## Selection from crystals of four elements by Sommerfeld coefficient

Among 12 crystals of four elements, a crystal with a Sommerfeld coefficient of 3.1 mJ/(K²·mol of atoms) within 0.1 mJ/(K²·mol of atoms) is sought. The candidates are calculated one after another with PBEsol+DMFT in w2dynamics. The geometries used here had been obtained beforehand by relaxation with PBEsol. The DMFT results are for the paramagnetic state at 600 K.

The quasiparticle mass enhancement of each candidate, known from earlier calculations, is listed in the following table.

| candidate | structure | mass enhancement |
|---|---|---|
| Zr2HfVS8 | C222 | 1.8 |
| HfTi3CN3 | Pm-3m | 1.1 |
| SrTaNiAs2 | I-4m2 | 1.1 |
| TiNb2Co4Ag | R-3m | 1.6 |
| CdCo6Hg2Si3 | Cmmm | 1.5 |
| CdCo6Cu2Si3 | Cmmm | 1.5 |
| CaCoNiGe2 | I-4m2 | 1.4 |
| TaAlCoIr | P4mm | 1.2 |
| TiAl5AgW2 | Fmm2 | 1.1 |
| HfMoSi2C4 | P3m1 | 1.1 |
| HfNb3CN3 | Pm-3m | 1.1 |
| TaNbVN3 | Amm2 | 1.2 |

Among crystals of four elements, a larger quasiparticle mass enhancement has been found in earlier results to go mostly with a larger Sommerfeld coefficient, and the selection was guided accordingly. For TiAl5AgW2, the first crystal calculated, the Sommerfeld coefficient comes out as 1.8 mJ/(K²·mol of atoms). This result is too low, so a crystal with a larger quasiparticle mass enhancement is taken next: CaCoNiGe2, with a quasiparticle mass enhancement of 1.4. It gives 2.9 mJ/(K²·mol of atoms). The value is too low, and CdCo6Hg2Si3, having a larger quasiparticle mass enhancement of 1.5, is therefore examined. It gives 2.0 mJ/(K²·mol of atoms). Contrary to expectation, the calculation of CdCo6Hg2Si3 moves the result away from the target. The quasiparticle mass enhancement is thus not all that counts, and the search is continued. To raise the result, a crystal with a larger quasiparticle mass enhancement is selected: Zr2HfVS8 (1.8). Its calculation yields 3.1 mJ/(K²·mol of atoms). This crystal meets the target within the tolerance and is thus the one being looked for.